ZnSe (zinc blende): finding the strain along [001] under uniaxial stress for a given transverse strain

The task is to find the strain along [001] under uniaxial stress at which ZnSe (zinc blende) has a transverse strain of 0.972 %, within 0.100 %. The runs use Stillinger-Weber in LAMMPS. Runs can be made only at -3, -1.5, +1.5 and +3 %. Settings in between cannot be run.

Start at +1.5 %. Result: -0.514 %.

Because a crystal that is stretched in one direction usually shrinks across it and the current value is too low, the next setting to try is -3 %. This yields 1.004 %.

This lies within the tolerance. The search ends.

For exactly 0.972 %, interpolation gives about -2.91 %.